It is to be found which of 10 crystals that contain niobium reaches an elastic constant C33 of 346.4 GPa to within 10.0 GPa. For this, PET-OMAD-S calculations in UPET are run on one candidate at a time.

The formation energy of each candidate, as known from earlier calculations, is listed in the following table.

| candidate | structure | formation energy (eV/atom) |
|---|---|---|
| NbV4Si3 | I4/mcm | -0.57 |
| YNbBe2Ge2 | P-3m1 | -0.54 |
| Nb3CN | R3m | -0.83 |
| Ta2NbRu3 | P4/mmm | -0.27 |
| TaNb4N5 | R-3m | -1.17 |
| Ta3Nb3Pb2 | R32 | 0.16 |
| TaNb5N6 | P-62m | -1.33 |
| ScNbC2 | R-3m | -0.68 |
| Ta5NbN6 | P-6 | -1.32 |
| ZrNbB4 | P6/mmm | -0.95 |

For crystals that contain niobium, it is known from earlier results that a higher formation energy mostly goes with a lower elastic constant C33. Candidates are chosen with this in mind.

A first calculation was made for Ta3Nb3Pb2, giving 191.2 GPa. Since the result was too low, Ta2NbRu3 was chosen next for its lower formation energy of -0.27 eV/atom. A value of 305.4 GPa was obtained. A linear estimate from the last two results places the target near a formation energy of -0.42 eV/atom. The closest remaining candidate is YNbBe2Ge2, at -0.54 eV/atom, for which 222.1 GPa was obtained. Contrary to the rule of thumb, YNbBe2Ge2 gave a value further from the target, which shows that the formation energy does not decide the matter alone. The search was then continued. To bring the result up, a candidate with a lower formation energy is needed. The next calculation is for Nb3CN, with a formation energy of -0.83 eV/atom, and gives 346.0 GPa. The target of 346.4 GPa is met by this crystal, so the search is ended here.